The mean nearest-neighbour distance of LaTaO4 (Cmc2_1) should reach 2.015 Å, within 0.001 Å. The biaxial strain in the (001) plane needed for this is found by LDA calculations in Quantum ESPRESSO 7.5. Calculations are available only at 0, +0.5, +1 and +1.5 %.

A first run at 0 % gives 2.006 Å. The result so far is too low. The search continues on the side indicated by the fact that stretching a crystal usually moves its atoms apart, with +1 % giving 2.012 Å.

By linear estimate from the last two runs, the target lies at about +1.50 %. The run at +1.5 %, the nearest setting available, gives 2.015 Å. This lies within the tolerance, and the search is complete.